# Determination of the share of Mg replaced by Cd at which MgZnO2 (Pmmm) attains a target lattice parameter b

The aim was to find the share of Mg replaced by Cd for which the lattice parameter b of MgZnO2 (Pmmm) equals 4.5091 Å to within 0.0200 Å. To this end, PBEsol calculations were run with VASP 6.6.1. No runs can be carried out except at 0, 33.3, 66.7 and 100 %.

At 100 %, a value of 4.5532 Å was obtained in the first run. A value above the target was obtained in the first run, which used a setting at one end of the range. The search is therefore continued on the one remaining side, with 66.7 %. The result is 4.4694 Å. No setting is found that meets the tolerance. The results for the neighbouring settings 66.7 % and 100 % enclose the target of 4.5091 Å without reaching it closely enough. The best result, 4.4694 Å, is recorded for 66.7 %. Linear interpolation gives about 82 % as the point where the target would be met.